## Finding the pressure that gives ZrHfO4 (Pc) the wanted lattice parameter a

This memo describes a search for the pressure at which ZrHfO4 (Pc) has a lattice parameter a of 5.0881 Å, within 0.0100 Å. Each run is a calculation with PBEsol in Quantum ESPRESSO 7.5. The available settings are limited to 0, 4, 8, 12 and 16 GPa, and no runs are possible between or beyond them.

A first run at 0 GPa gives 5.1132 Å. With the result too high, the choice of the next setting follows from the fact that pressure usually shortens the lattice parameters. Running 4 GPa gives 5.0586 Å. Between 0 GPa and 4 GPa, two adjacent settings, the result passes through 5.0881 Å, yet neither setting lands within the tolerance. The closest result is 5.1132 Å, from 0 GPa. A linear estimate places 5.0881 Å at roughly 1.8 GPa.